### Selection among crystals of space group C2 by Debye temperature

From a set of 11 crystals of space group C2, a crystal with a Debye temperature of 170.3 K is sought, with a tolerance of 10.0 K. The Debye temperature is computed for one candidate at a time using PBEsol in the unnamed plane-wave code. Earlier calculations provide the volume per atom for every candidate, as summarised in the following table.

| candidate | volume per atom (Å³) |
|---|---|
| Be2Cd2Te3Se | 25.825 |
| Ga3AsP2O12 | 13.249 |
| GeSn3S8 | 26.726 |
| TiSi2GeO8 | 16.529 |
| Ga2CuAgTe2S2 | 23.599 |
| AlGaP2Se8 | 24.832 |
| Fe2TeSO8F2 | 12.914 |
| SnSiO4 | 17.827 |
| HfTiSi3Ge | 15.201 |
| Si3CO8 | 11.706 |
| Cu2B2SeS3 | 14.402 |

The selection of candidates is guided by earlier results for crystals of space group C2, in which a larger volume per atom mostly goes with a lower Debye temperature. The first candidate is AlGaP2Se8, whose Debye temperature comes out as 199.9 K. This is too high, so a crystal with a larger volume per atom is chosen next: Be2Cd2Te3Se, with a volume per atom of 25.825 Å³. It gives 236.1 K. The result for Be2Cd2Te3Se moved away from the target, contrary to the rule of thumb, which shows that the volume per atom is not the only factor. The search continues. As the result is too high, a candidate with a larger volume per atom is taken next. For GeSn3S8 (26.726 Å³), the calculation gives 168.6 K. With 168.6 K, GeSn3S8 satisfies the target, and no further candidates need to be calculated.